The aim of this part of the work was to locate the biaxial strain in the (0001) plane for which the basal-plane phonon-limited resistivity at 300 K of NbN (NiAs type) equals 16.18 μΩ cm within a tolerance of 0.05 μΩ cm. The calculations were carried out with PBEsol in the unnamed code. Since runs are possible only at -1, 0, +1 and +2 %, the answer is restricted to these values.

The first calculation, at +2 %, gives 16.78 μΩ cm. With the first run at the edge of the range giving too high a value, the search could continue in one direction only, and the run at +1 % then gave 16.18 μΩ cm. This value lies within the tolerance, so the search was complete after two runs.